## Finding the biaxial strain in its plane that gives ReMoS4 (single layer) a chosen density of states near the Fermi level

This part searches for a value of the biaxial strain in its plane that brings the density of states near the Fermi level of ReMoS4 (single layer) to 0.406 states/eV per atom. Results within 0.004 states/eV per atom count as a match. The method is r2SCAN+SOC, and the program is the unnamed code. The atomic positions and cells were relaxed with LDA beforehand. We were limited to runs at -3, -1.5, 0, +1.5 and +3 %.

I started at 0 %. This gives 0.442 states/eV per atom. This value is too high. One run does not show which way to go. So a second run is made at −1.5 %. It gives 0.416 states/eV per atom.

The last step was in the right direction. More of the same change is needed. The run at −3 % gives 0.405 states/eV per atom. The target of 0.406 states/eV per atom is met within the tolerance. The search took three runs.